Progress on matching a set defect formation energy among point defects in crystals that contain rubidium

Our aim was to identify, among 13 point defects in crystals that contain rubidium, a crystal with a defect formation energy of 2.7 eV to within 0.2 eV. Each candidate's defect formation energy was calculated in turn with PBE in the unnamed code.

Previous calculations provide the maximum shift of a host atom for all candidates, which are summarised in the table that follows.

```
candidate    crystal structure                                                                                                     defect  max. shift of a host atom (Å)
Cs2Rb2BrCl3               Pmm2  Cl vacancy (next to 2 Br, 4 Cl, 4 Cs and 4 Rb), +0.8% biaxial strain in the (100) plane, cell of 31 atoms                            0.1
Rb2SnO2             P2_12_12_1                                                                  O vacancy (4-fold site), cell of 39 atoms                            0.3
RbK5S6                    Amm2                                                                  S vacancy (site 1 of 2), cell of 35 atoms                            0.6
Rb2Bi3                    Fmmm                                                                 Bi vacancy (6-fold site), cell of 29 atoms                            1.6
RbTl5BrCl5                Pmmm                                                                 Cl vacancy (site 1 of 3), cell of 23 atoms                            0.1
CsRbNi2Cl6               P-6m2                                                                           F interstitial, cell of 31 atoms                            1.6
RbZn4As3                P4/mmm                                                                          As interstitial, cell of 33 atoms                            1.1
RbLuSO                     R3m                                                                          Rb interstitial, cell of 29 atoms                            0.7
RbNaH2O2                    Pm                                                                  H vacancy (site 2 of 2), cell of 47 atoms                            1.2
RbBe2BO3F2                 R32                                                                                B vacancy, cell of 35 atoms                            0.1
CsRb4Ca2As3             I4/mmm                                                                 As vacancy (4-fold site), cell of 29 atoms                            0.1
Rb2MnS2                   Ibam                                                                                S vacancy, cell of 29 atoms                            0.1
Rb2IrF6                  P-3m1                                                                           F interstitial, cell of 28 atoms                            0.8
```

For point defects in crystals that contain rubidium, previous results indicate that the defect formation energy tends to be lower where the maximum shift of a host atom is larger, and the choice of the next candidate followed this trend.

A first calculation, for the B vacancy in RbBe2BO3F2, yielded a defect formation energy of 11.4 eV. This is too high, so we turned next to a crystal with a larger maximum shift of a host atom, namely the Bi vacancy in Rb2Bi3, whose maximum shift of a host atom is 1.6 Å. It gave 1.0 eV. That was lower than wanted, so the search continued with the H vacancy in RbNaH2O2, which has a smaller maximum shift of a host atom at 1.2 Å. Its result was 2.8 eV. The search therefore stopped with this crystal as the one being looked for.